Among 10 crystals that contain lithium, one with a mean nearest-neighbour distance of 2.68 Å is sought. The tolerance is 0.02 Å. Calculations run one by one with GPAW 26.7.0 and MS2.

The mean atomic mass of each candidate is already known. The table lists it.

```
candidate              mean atomic mass (u)
LiAlGe (half-Heusler)                  35.5
LiBiO2 (I4_1/amd)                      62.0
BaLiP (P-6m2)                          58.4
Li3As (P6_3/mmc)                       23.9
Li3Sb (P6_3/mmc)                       35.6
LiPb (CsCl type)                      107.1
LiBC (P6_3/mmc)                         9.9
NaLi2P (Heusler)                       17.0
LiGaC (P6_3/mmc)                       29.6
LiAlSi (half-Heusler)                  20.7
```

The choice of candidate follows a rule for crystals that contain lithium. In earlier results, a higher mean atomic mass mostly came with a larger mean nearest-neighbour distance. First, LiAlSi is calculated. It gives 2.56 Å. This is below the target. The next candidate should have a higher mean atomic mass. The choice is LiGaC (29.6 u), which gives 2.22 Å. The result for LiGaC moved away from the target. This runs against the rule of thumb. So the mean atomic mass is not all that counts. The search goes on. A result that is too low calls for a higher mean atomic mass. The candidate BaLiP has 58.4 u. It yields 2.83 Å. This is above the target. The next candidate should have a lower mean atomic mass. The choice is Li3Sb (35.6 u), which gives 2.68 Å. This crystal meets the target of 2.68 Å. The search ends here.